**A target density among crystals of space group P4mm that contain oxygen**

Which of 13 crystals of space group P4mm that contain oxygen comes to a density of 5.773 g/cm³, within 0.200 g/cm³, is found by calculating the candidates one after another with SevenNet-l3i5+D3(BJ) in SevenNet.

Each candidate comes with a known mean atomic mass, as listed here.

```
candidate   mean atomic mass (u)
AgSbO2                      65.4
BaSrTiSnO6                  48.8
TaNbP2O10                   35.4
HfPbO3                      86.7
K2TaNbO6                    44.8
TiSnO3                      42.9
PbZrO3                      69.3
TiSnPb2O6                   67.7
LuScI2O2                    84.3
MgTiO3                      24.0
Sr2HfTiO6                   49.8
Ba2TiSnO6                   53.7
CaSnO2                      47.7
```

For crystals of space group P4mm that contain oxygen, earlier results suggest a useful rule: where the mean atomic mass is higher, the density is mostly higher too. This helps decide which candidate to try. First in line is PbZrO3, with a result of 7.733 g/cm³. The result is above the target. Turning to a crystal with a lower mean atomic mass, we pick Sr2HfTiO6 (49.8 u) and get 6.303 g/cm³. A straight line through the last two results puts the target at a mean atomic mass of about 42.6 u. Of the candidates left, TiSnO3 comes nearest (42.9 u), and it gives 5.350 g/cm³. Following a straight line through the latest pair of results gives a mean atomic mass of about 46.0 u. At 44.8 u, K2TaNbO6 is the closest candidate left, and it gives 5.687 g/cm³. The target of 5.773 g/cm³ has now been reached closely enough, and this crystal ends the search after four runs.